Electron affinity of MgTe (wurtzite) as a function of thickness of a film with (10-10) faces

This search determines the thickness of a film with (10-10) faces that gives MgTe (wurtzite) an electron affinity of 3.44 eV within 0.02 eV. Each run is a WC calculation in Quantum ESPRESSO. The crystal structures were relaxed with PBE before these calculations. The available settings are limited to 4, 8, 12 and 16 Å.

A first run at 12 Å yields 3.50 eV. Too high so far. To find out which way to go, a second run is made at 4 Å, with the result 3.01 eV.

Since the results at 4 Å and 12 Å bracket the target, 8 Å is chosen next and gives 3.44 eV. The value falls inside the tolerance, which ends the search.